At which share of S replaced by Se does the linear thermal expansion coefficient at 300 K of Li2S (antifluorite) come to 22.88 ×10⁻⁶/K, within 0.08 ×10⁻⁶/K? Calculations with PBEsol in VASP 6.6.1 are used to answer this. The available settings are limited to 0, 25, 50, 75 and 100 %.

Starting at 0 %, the result is 21.65 ×10⁻⁶/K.
Starting from an extreme setting gave a value that is too low. That leaves settings on one side only, and the next run, with 25 %, gives 22.38 ×10⁻⁶/K.
The linear estimate from the last two runs is about 42 %. The closest setting that can be run is 50 %, and it gives 22.88 ×10⁻⁶/K.
The result lies close enough to the target of 22.88 ×10⁻⁶/K, so no further run is needed.

The table lists the runs above in the sequence in which they were made.

```
share replaced (%)  linear thermal expansion at 300 K (×10⁻⁶/K)
0                                                         21.65
25                                                        22.38
50                                                        22.88
```